This search looks among 12 bismuth-doped crystals for one with a substitution energy of 2.0 eV, within 0.3 eV. Candidates are calculated one by one with SevenNet-l3i5 in SevenNet. The distance to the site's neighbours of every candidate is known from earlier calculations. We list them below.

| candidate | crystal structure | defect | mean distance to neighbours (Å) |
|---|---|---|---|
| SiC | P6_3mc | Bi-doped, cell of 32 atoms | 2.177 |
| SiGe | P2_1/m | Bi-doped, −1.2% biaxial strain in the (001) plane, cell of 32 atoms | 2.695 |
| Hf3TeS5 | – | Bi-doped, sheet, cell of 36 atoms | 3.110 |
| Si2GeSn | P3m1 | Bi-doped, cell of 36 atoms | 2.703 |
| ZrHfO4 | P-4m2 | Bi-doped, cell of 24 atoms | 2.227 |
| Si3Sn | P-4m2 | Bi-doped, cell of 32 atoms | 2.699 |
| BeCdTeSe | P3m1 | Bi-doped, cell of 36 atoms | 2.526 |
| HfTi2NbN4 | P3m1 | Bi-doped, cell of 32 atoms | 2.409 |
| NbC | rock salt | Bi-doped, cell of 32 atoms | 2.323 |
| TaNb2C3 | P2/m | Bi-doped, cell of 24 atoms | 2.373 |
| Cu2HgSnSe4 | I-42m | Bi-doped, cell of 40 atoms | 2.793 |
| KLuS2 | C2/m | Bi-doped, −1.5% biaxial strain in the (10-10) plane, cell of 36 atoms | 2.978 |

For bismuth-doped crystals, earlier results link the distance to the site's neighbours and the substitution energy. A larger distance to the site's neighbours mostly means a lower substitution energy. The choice of candidates follows this rule.

For Bi-doped TaNb2C3, the first candidate, the calculated substitution energy is 7.6 eV. This is too high, so the next candidate has a larger distance to the site's neighbours: Bi-doped KLuS2, with 2.978 Å. It gives 4.5 eV. Since the value is too high, we move to a larger distance to the site's neighbours. The candidate is Bi-doped Hf3TeS5 (3.110 Å), which gives 1.8 eV. The value fits the target within the tolerance. The search ends after three runs.